Among 8 crystals that contain scandium, we seek one with a band gap of 1.3 eV to within 0.1 eV, calculating the band gap with PBEsol in VASP 6.6.1 for one candidate at a time.

The candidates are listed below together with their mean nearest-neighbour distance, as obtained in earlier calculations.

```
candidate  structure  mean nearest-neighbour distance (Å)
ScIn6BN8       P-42m                                1.974
Sc7V           P-6m2                                3.030
ScAl3B4N8         Pm                                1.645
ScAlTeC          R3m                                2.167
Sc2AlFeO6         R3                                1.937
Sc2ZnPd      Heusler                                2.846
Y2Sc2GaN5        R3m                                2.274
Sc4TiPN4          Cm                                2.161
```

In the case of crystals that contain scandium, earlier work shows that a larger mean nearest-neighbour distance is largely associated with a smaller band gap, and the search is steered accordingly. The initial calculation, for Sc2ZnPd, returns a band gap of 0.0 eV. With the value too low, a smaller mean nearest-neighbour distance is sought, and Sc4TiPN4 (2.161 Å) is selected. It returns 0.0 eV. Since the result lies below the target, the next candidate should have a smaller mean nearest-neighbour distance. The choice is ScAl3B4N8 (1.645 Å), giving 2.3 eV. The last two results, joined by a straight line, point to a mean nearest-neighbour distance of about 1.869 Å. Among the candidates left, Sc2AlFeO6 is nearest, with 1.937 Å, and gives 0.7 eV. On the basis of the results obtained and the rule guiding the search, the sought crystal is expected to have a mean nearest-neighbour distance between 1.645 Å and 1.937 Å. None of the remaining untested candidates falls within this interval, and the search therefore ends without a match after four runs. The closest result was obtained for Sc2AlFeO6, at 0.7 eV.